### ZnO (zinc blende): the biaxial strain in the (111) plane that gives a chosen volume per atom

Calculations with PBE in Quantum ESPRESSO are used to find the biaxial strain in the (111) plane that brings the volume per atom of ZnO (zinc blende) to 12.593 Å³, within 0.030 Å³. Calculations can be done at -2, -1, 0, +1 and +2 % and at no other setting.

At 0 %, the first run gives 12.316 Å³. It is known that stretching a crystal usually gives it more volume. With the current value too low, the search continues at +1 %, which yields 12.462 Å³. A straight line through the last two runs reaches the target at about +1.9 %. The nearest setting available is +2 %, which gives 12.610 Å³. The result lies close enough to 12.593 Å³, so the search stops after three runs.